## Searching crystals of three elements for a chosen effective electron mass

Which of 14 crystals of three elements has an effective electron mass of 0.68 mₑ, within 0.07 mₑ? The effective electron mass is calculated for one candidate at a time with optB88-vdW in SIESTA 5.4.2. The crystal structures were relaxed beforehand with a different method, r2SCAN. From earlier calculations, the band gap of every candidate is already known:

```
candidate                  band gap (eV)
ZrHfO4 (I4_1/a)                     4.23
HfGe3O8 (P-42m)                     1.75
MgHfO3 (P4mm)                       2.21
HfSnO3 (cubic perovskite)           1.87
GaB4As5 (Cm)                        0.87
BaMnO3 (R3m)                        1.34
Ba3In2O6 (I4/mmm)                   0.96
Ba2AuN (R3m)                        0.86
HfTi3O8 (P-42m)                     2.47
Si5GeN8 (I-4)                       3.70
GaAlAs2 (R3m)                       1.00
HfPbO3 (cubic perovskite)           2.48
SnSiO4 (P2)                         2.71
ZnCdTe2 (Cm)                        0.85
```

To decide which candidate to try, we use what is known about crystals of three elements. Earlier results show that those with a larger band gap mostly have a larger effective electron mass.

Candidate 1 is ZnCdTe2, with a calculated effective electron mass of 0.07 mₑ. The value is short of the target, so a crystal with a larger band gap comes next. For HfGe3O8, with 1.75 eV, the result is 0.30 mₑ. This is too low, so the next candidate should have a larger band gap. We take MgHfO3, whose band gap is 2.21 eV. It gives 0.40 mₑ. Linear estimate: a band gap of about 3.50 eV. Nearest candidate left: Si5GeN8, with 3.70 eV. Result: 0.64 mₑ. This matches the target of 0.68 mₑ within the tolerance, so this crystal is the one we are looking for.